Tuning the mean nearest-neighbour distance of CdZnS2 (P3m1) through the thickness of a film with (11-20) faces

Which thickness of a film with (11-20) faces puts the mean nearest-neighbour distance of CdZnS2 (P3m1) at 2.3952 Å, allowing 0.0020 Å either way? Runs with PET-OMat-S in UPET provide the answer. The calculations could be run only at 3.9, 5.9, 7.9 and 9.8 Å.

A first run at 7.9 Å returns 2.3795 Å. That is too low. A single run does not show which way to go, so a second run follows at 9.8 Å. It gives 2.3946 Å. That counts as a match for 2.3952 Å. The search stops after two runs.